Among 15 crystals that contain bismuth, we want one with a formation energy of -1.4498 eV/atom, give or take 0.1000 eV/atom. The calculations use r2SCAN in VASP and treat one candidate per run. The table below lists the mean nearest-neighbour distance of every candidate, as known from earlier calculations.

```
candidate	mean nearest-neighbour distance (Å)
LiBiO3 (R-3c)	1.9501
AuPdSn4Bi4 (C2)	2.8650
HfCoBi (half-Heusler)	2.6603
CaBi2 (Cmcm)	3.2665
Si2Bi2O7 (Fd-3m)	1.9348
Ba4BiSb (P4/mmm)	3.5990
SnPbBiSbCl2O4 (Amm2)	2.3792
Rb2AgBiCl6 (Fm-3m)	2.8965
Ba4BiPSe (I4mm)	3.1412
MgInBi (P4/nmm)	3.0765
InCu6Bi (Pmm2)	2.5805
ScBiO3 (I4/mcm)	2.1439
KZr2BiO6 (P4/mmm)	2.2244
Sr2Bi (I4/mmm)	3.4391
CaAlBiO (P6_3mc)	2.1694
```

The search is guided by a trend seen in earlier results for crystals that contain bismuth. Those with a larger mean nearest-neighbour distance mostly also have a higher formation energy.

Our first calculation, for Si2Bi2O7, gives a formation energy of -2.0073 eV/atom. Since the value is too low, we pick KZr2BiO6, whose mean nearest-neighbour distance is larger at 2.2244 Å. The calculation gives -2.7874 eV/atom. With KZr2BiO6, the value moved away from the target instead of toward it. The mean nearest-neighbour distance alone does not decide the outcome, and we continue. Since the value is too low, we pick MgInBi, whose mean nearest-neighbour distance is larger at 3.0765 Å. The calculation gives -0.1385 eV/atom. From a straight line through the last two points, the target should lie near a mean nearest-neighbour distance of 2.6547 Å. Among the remaining candidates, HfCoBi (2.6603 Å) is closest, and it yields -0.3457 eV/atom. Too high, so we choose a smaller mean nearest-neighbour distance. The next candidate is SnPbBiSbCl2O4 (2.3792 Å), which gives -1.4325 eV/atom. Its result is within the tolerance, so the search stops here with this crystal as the answer.